### Locating the pressure at which TaVO5 (Cmcm) reached the desired lattice parameter a

The question was at which pressure the lattice parameter a of TaVO5 (Cmcm) would reach 6.917 Å, within 0.010 Å. Calculations with PBEsol in SIESTA were used to answer it. Only the settings 0, 2, 4 and 6 GPa were open to calculation.

The search began at 0 GPa, where the value came out at 6.952 Å.

Because pressure usually shortens the lattice parameters, and the value up to this point was too high, 2 GPa was taken as the next setting. It yielded 6.896 Å.

0 GPa and 2 GPa were neighbouring settings, and the target of 6.917 Å lay between their results, yet neither came within the tolerance. The closer was 2 GPa, with 6.896 Å. A straight line between the two results reached the target at about 1.3 GPa.